Here we look for a crystal with a density of 10.51 g/cm³, within 0.20 g/cm³, among 10 crystals of space group Pnma. One candidate at a time is calculated with PBEsol using the unnamed plane-wave code.

Before starting, here is the mean atomic mass of each candidate, which is already known.

| candidate | mean atomic mass (u) |
|---|---|
| TiSi | 37.98 |
| Ga2Au | 112.14 |
| YCu | 76.23 |
| SbSI | 93.57 |
| MnNiGe | 62.09 |
| Bi | 208.98 |
| Fe3B | 44.59 |
| SnS | 75.38 |
| ZrRuP | 74.42 |
| AlO2 | 19.66 |

Among crystals of space group Pnma, those with a higher mean atomic mass have mostly shown a higher density in earlier results. That rule guides the choice here. As a first try, SbSI gives 5.36 g/cm³. Because the result is too low, we choose Bi, whose mean atomic mass of 208.98 u is higher. Its result is 10.57 g/cm³. This is the crystal we were looking for, so the search is finished.